**A prescribed minimum direct gap for In3SbAsP (Imm2) and the thickness of a film with (100) faces required to reach it**

It is asked at which thickness of a film with (100) faces the minimum direct gap of In3SbAsP (Imm2) reaches 0.44 eV, within 0.03 eV. The question is answered by calculations with PBE in GPAW. The settings open to calculation are restricted to 4.4, 6.6, 8.9 and 11.1 Å.

A first calculation is made at 6.6 Å, giving 0.59 eV. Because the value is too high and the direction of the required change is not yet known, a second calculation is performed at 4.4 Å. The result is 0.97 eV.

The value moved away from the target. A run on the other side, at 8.9 Å, follows and yields 0.57 eV. Although the value moved towards the target, it did not reach it. The setting is therefore taken further, to 11.1 Å, which gives 0.43 eV. With this result the target of 0.44 eV is reached within the tolerance, and the search is ended.